This section describes a search among 12 crystals that contain sodium for one whose minimum direct gap equals 4.252 eV, within 0.300 eV. Each candidate is calculated individually with HSE06@PBE in GPAW 26.7.0. Prior to these calculations, all structures were relaxed with PBEsol. The table below gives the known mean atomic mass of every candidate.

<table>
<tr><th>candidate</th><th>mean atomic mass (u)</th></tr>
<tr><td>BaNaP (P-62m)</td><td>64</td></tr>
<tr><td>Na3SbS4 (I-43m)</td><td>40</td></tr>
<tr><td>Na3AlSeC (Ima2)</td><td>31</td></tr>
<tr><td>Na3AgH4O4 (Cm)</td><td>20</td></tr>
<tr><td>Na2TaNbO6 (Pmm2)</td><td>42</td></tr>
<tr><td>CsNa3Se6 (Cm)</td><td>68</td></tr>
<tr><td>Na2MgF4 (I4/mmm)</td><td>21</td></tr>
<tr><td>NaO (P-62m)</td><td>19</td></tr>
<tr><td>CsNaGeF6 (F-43m)</td><td>38</td></tr>
<tr><td>Na3IO (Pm-3m)</td><td>42</td></tr>
<tr><td>NaLiB2Cl8 (Amm2)</td><td>28</td></tr>
<tr><td>NaAg2PS4 (I-42m)</td><td>50</td></tr>
</table>

The selection of candidates is guided by earlier results for crystals that contain sodium, in which a higher mean atomic mass mostly goes with a smaller minimum direct gap.

1. The search begins with Na3SbS4. Its minimum direct gap is calculated to be 2.972 eV.
2. This is too low, so a crystal with a lower mean atomic mass is chosen next: Na3AlSeC, with a mean atomic mass of 31 u. It gives 1.680 eV.
3. Contrary to expectation, the result for Na3AlSeC is further from the target. The mean atomic mass alone does not account for the behaviour, and the search continues. Being below the target, this result points to a crystal with a lower mean atomic mass. NaO, whose mean atomic mass is 19 u, gives 4.407 eV.

This crystal is therefore the one sought, and the search ends after three runs.